# Screening films with (11-20) faces that contain germanium by electron affinity

This search goes through 12 films with (11-20) faces that contain germanium one at a time, calculating the electron affinity with PBEsol in SIESTA, until one reaches 2.90 eV within 0.04 eV. The geometries used here come from an earlier relaxation with PBE. Earlier calculations give the band gap of each candidate:

```json
[
  {"candidate": "Si6GeC(11-20)", "crystal structure": "P3m1", "film": "3.7 Å", "band gap (eV)": 0.743},
  {"candidate": "Ge(11-20)", "crystal structure": "R-3", "film": "7.5 Å, H-capped", "band gap (eV)": 1.013},
  {"candidate": "AuGe2SbTe5(11-20)", "crystal structure": "P3m1", "film": "4.3 Å", "band gap (eV)": 0.277},
  {"candidate": "Si2GeSn(11-20)", "crystal structure": "R3m", "film": "6.2 Å, H-capped", "band gap (eV)": 1.416},
  {"candidate": "Ge2SnTe2Se(11-20)", "crystal structure": "P3m1", "film": "6.3 Å", "band gap (eV)": 0.659},
  {"candidate": "GeSn2Te2Se(11-20)", "crystal structure": "P3m1", "film": "6.5 Å", "band gap (eV)": 0.606},
  {"candidate": "SnGeSiC(11-20)", "crystal structure": "R3m", "film": "7.5 Å", "band gap (eV)": 0.167},
  {"candidate": "Si2Ge(11-20)", "crystal structure": "P3m1", "film": "3.9 Å, H-capped", "band gap (eV)": 2.118},
  {"candidate": "Ge3C(11-20)", "crystal structure": "P6_3mc", "film": "9.1 Å", "band gap (eV)": 0.184},
  {"candidate": "BeGeAs2(11-20)", "crystal structure": "R3m", "film": "9.7 Å", "band gap (eV)": 0.230},
  {"candidate": "Ge2Sn(11-20)", "crystal structure": "P3m1", "film": "8.6 Å, H-capped", "band gap (eV)": 0.674},
  {"candidate": "SiGe3(11-20)", "crystal structure": "R3m", "film": "12.0 Å, H-capped", "band gap (eV)": 0.832}
]
```

Among earlier results for films with (11-20) faces that contain germanium, those with a larger band gap mostly have a smaller electron affinity, which guides the choice here.

1. The search starts with GeSn2Te2Se(11-20), giving 4.13 eV.
2. The result is above the target, so we moved to Si2GeSn(11-20), whose band gap is larger at 1.416 eV. It gives 3.31 eV.
3. Too high. A larger band gap should help, so Si2Ge(11-20) (2.118 eV) comes next, giving 2.89 eV.

So this is the one, and the search is complete after three runs.